Finding the biaxial strain in the (0001) plane that gives In4SbAsP2 (R3m) a chosen density

Calculations with PBE+D3, run in CP2K, can tell us at which biaxial strain in the (0001) plane the density of In4SbAsP2 (R3m) comes to 5.04 g/cm³, within a tolerance of 0.01 g/cm³. The calculations can only be carried out at a fixed set of settings, namely -0.8, 0, +0.8 and +1.6 %.

The first run, at 0 %, gives 5.10 g/cm³. With the current result too high, physics offers a clear hint: stretching a crystal usually lowers its density. Following that hint, the search moves to +1.6 %, which gives 4.99 g/cm³.

A linear estimate from the last two runs puts the target near +0.87 %. The nearest setting we can use is +0.8 %, and it yields 5.04 g/cm³. This result is within the tolerance, which brings the search to an end.